Among 10 crystals that contain zinc, find one with a minimum direct gap of 4.3 eV (tolerance 0.1 eV). Calculations: LDA in CP2K, one candidate per run. Geometries come from an earlier relaxation with PBE+D3(BJ). The table gives the mean atomic mass, known beforehand for all candidates.

| candidate | structure | mean atomic mass (u) |
|---|---|---|
| MgZnSn2O4 | P4mm | 48.89 |
| MgZnCl4 | C2/m | 38.58 |
| MgZnSn2O4 | P4/nmm | 48.89 |
| ZnGa2S4 | R-3m | 47.58 |
| ZnSnO2 | Pm | 54.02 |
| ZnSnO2 | P2_1/m | 54.02 |
| ZnCd3Se4 | I-42m | 89.81 |
| Zn2CdSn3O6 | P4mm | 57.94 |
| ZnCdSn2O4 | P4mm | 59.90 |
| ZnSn3O4 | Pmm2 | 60.69 |

Earlier results for crystals that contain zinc show that a higher mean atomic mass mostly goes with a smaller minimum direct gap, which guides the choice here.

1. I started with ZnSnO2 (Pm). Its minimum direct gap comes out as 0.7 eV.
2. Fell short. Next, MgZnCl4, whose mean atomic mass is lower at 38.58 u, gives 4.3 eV.

It matches 4.3 eV, which ends the search after two runs.